### Matching a wanted effective electron mass among crystals of space group P3m1 that contain oxygen

Can one of 12 crystals of space group P3m1 that contain oxygen reach an effective electron mass of 0.41 mₑ? A match within 0.03 mₑ counts. We test candidates one after another with PBE, run in VASP 6.6.1.

Earlier calculations supply one number per candidate: its band gap. The table gives these numbers.

```
candidate,band gap (eV)
ScBiO3,1.3
ScInO3,2.0
La3ScO6,3.4
HfSi2GeO8,3.9
Zn3GeO4,0.6
Ba2TeO,1.3
Mg3Zn3Cd2O8,0.7
Ba2SeO,1.9
ZnGeO2,0.5
YScAl2O6,3.0
RbLiSO,0.9
Ba2SO,2.3
```

For crystals of space group P3m1 that contain oxygen, earlier results point one way. When the band gap is larger, the effective electron mass is mostly larger too. That helps decide which candidate to try.

The search begins with Mg3Zn3Cd2O8. The calculation gives 0.19 mₑ. The result is below the target. We turn to a crystal with a larger band gap: ScBiO3, at 1.3 eV. Its result is 0.32 mₑ. A linear estimate puts the ideal band gap at about 1.7 eV. Among those left, Ba2SeO is nearest with 1.9 eV. It gives 0.37 mₑ. A straight line through the last two results puts the target at a band gap of about 2.4 eV. Of the crystals left, Ba2SO comes closest, at 2.3 eV. It gives 0.40 mₑ. This crystal is the one that was sought, and the search stops.